We search for the number of layers that brings the ionisation energy of PbO (P4/nmm) to 4.82 eV within 0.02 eV, using rev-vdW-DF2 in VASP 6.6.1. Runs are available at 1, 2, 3 and 5 layers and at no other setting.

The search begins at 3 layers, which gives 4.42 eV.

This is too low, and one run does not show which way to go, so we try 5 layers next. It gives 4.36 eV.

The value moves away from the target, so the next run lies on the other side, at 1 layer, and yields 4.83 eV.

This falls inside the tolerance, and no further run is needed.